Which pressure brings the mean nearest-neighbour distance of LiBr (rock salt) to 2.7136 Å, within 0.0020 Å? The answer is sought with r2SCAN in VASP. Calculations are available only at the following settings: 0, 0.5, 1 and 1.5 GPa.

The search begins at 0 GPa, with a result of 2.7284 Å. So far the result is too high. It is known that pressure usually brings the atoms closer together. The search therefore continues with 1 GPa and obtains 2.7001 Å. Drawing a straight line through the last two results puts the target near 0.52 GPa. At the nearest setting, 0.5 GPa, the result is 2.7128 Å. The search is complete, since the result now meets the target of 2.7136 Å within the tolerance. It used three runs.